Goal: find one of 12 crystals of space group P1 with a formation energy of -0.501 eV/atom, within 0.100 eV/atom. Candidates are calculated one by one with r2SCAN in VASP. The table lists the mean atomic mass of each candidate. These values are already known.

```json
[
  {"candidate": "Al2Ga4AsP5", "mean atomic mass (u)": 46.89},
  {"candidate": "Nb4As3P", "mean atomic mass (u)": 78.42},
  {"candidate": "MgGeSbAs", "mean atomic mass (u)": 73.40},
  {"candidate": "TaNbO5", "mean atomic mass (u)": 50.55},
  {"candidate": "Mg3ZnSi2Ge2N8", "mean atomic mass (u)": 28.24},
  {"candidate": "GaIn3S6", "mean atomic mass (u)": 60.65},
  {"candidate": "Al2GaInSb4", "mean atomic mass (u)": 90.69},
  {"candidate": "ZnCd5W2N8", "mean atomic mass (u)": 69.20},
  {"candidate": "Si3SnO8", "mean atomic mass (u)": 27.58},
  {"candidate": "ZnCd4HgSe5S", "mean atomic mass (u)": 95.21},
  {"candidate": "AlIn5WO12", "mean atomic mass (u)": 51.42},
  {"candidate": "Sr4Ca2Li3Pt3", "mean atomic mass (u)": 86.39}
]
```

The search relies on a rule for crystals of space group P1. From earlier results, those with a higher mean atomic mass mostly show a higher formation energy.

First candidate: Si3SnO8. Result: -2.595 eV/atom. Below the target, so we move to a higher mean atomic mass. Nb4As3P has 78.42 u and gives -0.867 eV/atom. Linear estimate: a mean atomic mass of about 89.19 u. Nearest remaining candidate: Al2GaInSb4 (90.69 u). Result: -0.233 eV/atom. A linear estimate from the last two results gives a mean atomic mass of about 85.50 u. The closest remaining candidate is Sr4Ca2Li3Pt3, at 86.39 u. The result is -0.533 eV/atom. This is the crystal the search looked for.